# Density of states near the Fermi level among crystals that contain indium

Problem: find one of 8 crystals that contain indium with a density of states near the Fermi level of 0.421 states/eV per atom, allowing 0.020 states/eV per atom. Calculations use r2SCAN+rVV10 in VASP 6.6.1, one candidate at a time. Earlier calculations give the following values of mean nearest-neighbour distance for the candidates.

| candidate | structure | mean nearest-neighbour distance (Å) |
|---|---|---|
| InSb | rock salt | 3.030 |
| InB2SbN2 | P3m1 | 1.875 |
| YIn | CsCl type | 3.238 |
| GaInO2 | P4mm | 2.022 |
| InBPN | P3m1 | 2.115 |
| GaInSb2 | P4/mmm | 2.936 |
| ScIn3 | Cu3Au type | 3.166 |
| In4Ni3Ag | Im-3m | 2.756 |

In earlier results for crystals that contain indium, crystals with a larger mean nearest-neighbour distance mostly have a higher density of states near the Fermi level. This rule, which applies to crystals that contain indium, directs the search. We begin with InSb and obtain 0.598 states/eV per atom. The value exceeds the target, so the choice moves to a smaller mean nearest-neighbour distance. In4Ni3Ag (2.756 Å) gives 0.362 states/eV per atom. A straight line through the last two results puts the target at a mean nearest-neighbour distance of about 2.824 Å. Of the remaining candidates, GaInSb2 comes nearest (2.936 Å). It gives 0.576 states/eV per atom. The search for a crystal with 0.421 states/eV per atom ends without a match. The rule and the results so far place the required mean nearest-neighbour distance between 2.756 Å and 2.936 Å. No untried candidate has mean nearest-neighbour distance in this range. The closest of the computed values was that of In4Ni3Ag, namely 0.362 states/eV per atom.